**Au (bcc): mean nearest-neighbour distance as controlled by share of Au replaced by In**

Target: a mean nearest-neighbour distance of 3.03 Å ± 0.03 Å for Au (bcc). The setting varied is share of Au replaced by In, and each run is a PBEsol calculation in the unnamed plane-wave code. The available settings are limited to 0, 25, 50, 75 and 100 %.

The search begins at 100 %, which yields 3.23 Å. The first run used a setting at one end of the available range, and its value was too high. Only settings on one side therefore remain, and the next is 75 %, which gives 3.10 Å. From a linear estimate the target should lie at roughly 62 %. The run is made at 50 %, the closest available setting, and returns 2.97 Å. The search closes with no setting found. 50 % gives the closest result, 2.97 Å, and is one of the two neighbouring settings 50 % and 75 % whose results bracket 3.03 Å. Joining those results with a straight line gives about 62 % for the target.